Selecting from crystals that contain oxygen by volume per atom

The target is a volume per atom of 20.11 Å³, within 0.30 Å³. The candidates are 12 crystals that contain oxygen. Each is calculated in turn with rev-vdW-DF2 in VASP.

Below, each candidate appears with its known mean atomic mass.

```json
[
  {"candidate": "SnSeO", "structure": "P3m1", "mean atomic mass (u)": 71},
  {"candidate": "TaSn2SbO6", "structure": "Pmm2", "mean atomic mass (u)": 64},
  {"candidate": "MgGe2SnO4", "structure": "I4mm", "mean atomic mass (u)": 44},
  {"candidate": "Ga2CdSiO6", "structure": "P-6m2", "mean atomic mass (u)": 38},
  {"candidate": "GaInO2", "structure": "P6_3/mmc", "mean atomic mass (u)": 54},
  {"candidate": "ZnSn3O4", "structure": "P4/mmm", "mean atomic mass (u)": 61},
  {"candidate": "Sb2TeO2", "structure": "R3m", "mean atomic mass (u)": 81},
  {"candidate": "Mg2CdGeO4", "structure": "Cm", "mean atomic mass (u)": 37},
  {"candidate": "SnPbO2", "structure": "Pbcm", "mean atomic mass (u)": 89},
  {"candidate": "TiPbTeO2", "structure": "Pmm2", "mean atomic mass (u)": 83},
  {"candidate": "BiIO", "structure": "P4/nmm", "mean atomic mass (u)": 117},
  {"candidate": "Ge3Sb2O9", "structure": "P6_3/m", "mean atomic mass (u)": 43}
]
```

We limit the rule to crystals that contain oxygen. For these, earlier results show that a higher mean atomic mass mostly means a larger volume per atom. The next candidate is chosen accordingly.

The first calculation is for ZnSn3O4. It yields 16.85 Å³. The result lies below the target. So we move to a higher mean atomic mass. TiPbTeO2, with 83 u, gives 20.67 Å³. A linear estimate asks for a mean atomic mass of about 80 u. Of the remaining crystals, Sb2TeO2 is nearest, with 81 u. This gives 20.14 Å³. This crystal is the one we were looking for. The search ends.